We wish to determine the biaxial strain in the (010) plane for which Nb7MoN8 (Pmm2) has a volume per atom of 10.695 Å³, allowing a tolerance of 0.020 Å³. Each trial is a calculation with PBEsol, carried out in VASP. Runs may be carried out at 0, +0.8, +1.6 and +2.4 %, and at no other settings.

We begin at 0 %, which yields 10.348 Å³. Because stretching a crystal usually gives it more volume, a result that is too low tells us on which side of the current setting to look. The next run uses +0.8 % and yields 10.464 Å³.

A straight line through the last two runs reaches the target at about +2.39 %. The nearest available setting is +2.4 %, which gives 10.699 Å³. The result is within the tolerance, so the target of 10.695 Å³ is met and no further runs are needed.